The biaxial strain in the (111) plane giving Fe (bcc) a net spin moment per atom of 2.20 μB (within 0.01 μB) is sought. Each run uses PBEsol in VASP. Runs are available only at 0, +1.5, +3 and +4.5 %.

First run at +1.5 % gives 2.14 μB. Value too low. Probe at +4.5 % to find the direction: 2.25 μB. Estimate by straight line: +3.1 %. Next run at +3 %: 2.20 μB. This is within the tolerance around the target of 2.20 μB, so the search ends here after three runs.